For Mg2TeSe (I-42d), the question was at which biaxial strain in the (001) plane its minimum direct gap would equal 2.192 eV, to within 0.010 eV. Runs with PBEsol in the unnamed plane-wave code were made to answer it. The calculations were restricted to the settings -2.4, -1.2, 0, +1.2 and +2.4 %, and no other values were accessible.

At -1.2 %, the first run gave 2.324 eV. The value lay above the target, but one run did not indicate the direction of change. A second run at +1.2 % gave 2.186 eV. That value was close enough to 2.192 eV, and no further runs were made. In total the search took two runs.